For AlIn4As3P2 (Cm), I searched for the share of In replaced by Ga that gives a density of 4.99 g/cm³ within 0.02 g/cm³, using calculations with LDA in CP2K 2026.2. The settings available to me were 0, 25, 50, 75 and 100 %, and no others.

I began with a run at 75 %, which gave 4.77 g/cm³. Since the result was too low and a single run did not show the direction, I ran a second calculation at 100 %, which gave 4.64 g/cm³.

From a linear estimate based on the last two runs, the target should be at about 33 %. I ran the closest available setting, 25 %, and got 4.99 g/cm³. The result is within the tolerance, which ended the search after three runs.